**Searching among crystals of three elements for a chosen Debye temperature**

This search covers 14 crystals of three elements. The aim is a Debye temperature of 304 K, within 10 K, calculated with PET-OMat-S in UPET 0.3.1, one crystal after another. Earlier calculations give the mean nearest-neighbour distance for each candidate, listed in the table below.

```
candidate  structure  mean nearest-neighbour distance (Å)
Li2InNi        F-43m                                 2.68
TaMoN            R3m                                 2.16
Ge2SnN4           Cc                                 1.88
TiCo6W         P-6m2                                 2.49
TiW5N6          C2/m                                 2.06
ZnGeN2          P3m1                                 1.89
Ge4SeS3         Cmmm                                 2.73
KLi2Sb       Heusler                                 3.12
Ta8Ni3Pt        P422                                 2.57
ZrHfN2        P4/nmm                                 2.25
Ni2RhRu         P3m1                                 2.53
Si14SnC        P-42m                                 2.25
TiAgPt2       P4/mmm                                 2.81
Ga4Sb3P        P-43m                                 2.54
```

Earlier results for crystals of three elements show that those with a larger mean nearest-neighbour distance mostly have a lower Debye temperature. This guides the choice of candidates.

The calculation for TaMoN, our first pick, gives 343 K. The result lies above the target. Next is ZrHfN2, whose mean nearest-neighbour distance is larger (2.25 Å), and it yields 518 K. Against expectation, ZrHfN2 takes us further from the target. Clearly the mean nearest-neighbour distance is not the only factor. We carry on. Since the value is too high, we try TiAgPt2, which has a larger mean nearest-neighbour distance (2.81 Å). Result: 248 K. From the last two results, a straight line places the target at a mean nearest-neighbour distance of about 2.69 Å. Li2InNi, with 2.68 Å, lies closest and yields 299 K. Li2InNi meets the target with 299 K. The search ends after four runs.